The question is at which share of Tc replaced by Co the volume per atom of Tc (fcc) comes to 12.2 Å³, within 0.2 Å³. The runs use PBE in VASP. Only the settings 0, 25, 50, 75 and 100 % can be computed.

The first run, at 75 %, gives 11.3 Å³. Too low. With one run, the way to go is unclear. The second run, at 100 %, gives 10.8 Å³.

A straight line through the last two runs reaches the target at about 30 %. The nearest available setting is 25 %. It gives 13.4 Å³. The last two runs define a straight line. It meets the target near 60 %. The closest setting is 50 %, which gives 12.3 Å³. The result is close enough to the target. No further run is needed.